Using GPAW with PBE+D3(BJ), the band gap is calculated for candidates from 11 crystals of space group Pm, one at a time, until one reaches 1.34 eV within 0.10 eV. Structural relaxation was carried out separately, with PBEsol, before the present calculations were run.

The search is guided by the mean atomic mass, which is already known for all candidates:

```
candidate    mean atomic mass (u)
Al2Ga2AsP3                     45
SiGe5N8                        36
AlGa2InAs4                     73
AlGa2InSb4                     96
AlGaIn6P8                      65
Al3GaO6                        25
AlGa5As3P3                     58
AlGaIn6As8                     87
AlGaIn6N8                      56
AlGa5As3N3                     54
AlGa5As3PN2                    55
```

Among crystals of space group Pm, a higher mean atomic mass has mostly gone with a smaller band gap in earlier results. This trend is used to choose which candidate to try. Starting with AlGaIn6As8 gives a band gap of 0.00 eV. The result lies below the target. The next choice, AlGaIn6P8, has a lower mean atomic mass of 65 u and gives 0.84 eV. Linear estimate from the last two results: mean atomic mass about 52 u. Closest remaining candidate: AlGa5As3N3, at 54 u. Result: 0.00 eV. AlGa5As3N3 does not follow the expected trend: its result is further from the target. The mean atomic mass alone is therefore not a reliable guide, and the search carries on. Since the result is below the target, Al3GaO6 is chosen next for its lower mean atomic mass of 25 u. Its result is 3.39 eV. Drawing a straight line through the two latest results gives a mean atomic mass of about 43 u. Al2Ga2AsP3, with 45 u, is the nearest of those remaining and gives 1.29 eV. That matches the target of 1.34 eV to within tolerance, so this crystal is the one sought, found after five runs.